The question is which of 14 crystals that contain magnesium has an electronic permittivity of 2.1, to within 0.2. The electronic permittivity is calculated for one candidate at a time with the unnamed plane-wave code at the r2SCAN level.

Previous calculations provide the band gap for all of the candidates. These values are given below.

<table>
<tr><th>candidate</th><th>structure</th><th>band gap (eV)</th></tr>
<tr><td>Ca2LiMg2B3N6</td><td>Fmmm</td><td>2.553</td></tr>
<tr><td>MgCO3</td><td>R-3c</td><td>5.822</td></tr>
<tr><td>Mg2GeSnAsP3</td><td>P1</td><td>1.741</td></tr>
<tr><td>MgZn3S4</td><td>P-43m</td><td>2.941</td></tr>
<tr><td>MgZn4S4O</td><td>Imm2</td><td>2.169</td></tr>
<tr><td>Mg2Zn2CdS5</td><td>Imm2</td><td>2.657</td></tr>
<tr><td>Mg4Si2GeSnN8</td><td>P1</td><td>3.316</td></tr>
<tr><td>BaMgC4</td><td>Cmmm</td><td>2.173</td></tr>
<tr><td>MgPb2Br6</td><td>P-31m</td><td>2.715</td></tr>
<tr><td>MgGa2TeSe3</td><td>P1</td><td>2.194</td></tr>
<tr><td>MgZnF4</td><td>I4_1md</td><td>5.524</td></tr>
<tr><td>Mg2GaCuSe4</td><td>I-42m</td><td>1.431</td></tr>
<tr><td>MgSnO3</td><td>Cmcm</td><td>2.822</td></tr>
<tr><td>Mg2ZnHgTe3S</td><td>Cm</td><td>1.455</td></tr>
</table>

Which candidate to try is decided with reference to crystals that contain magnesium, for which earlier work shows that a larger band gap is mostly accompanied by a lower electronic permittivity. The calculation for MgZn3S4, the first candidate, yields 5.0. This is too high, so a crystal with a larger band gap is taken next: MgZnF4, whose band gap is 5.524 eV. It gives 2.2. This is the crystal that was looked for, and no further candidates need be examined.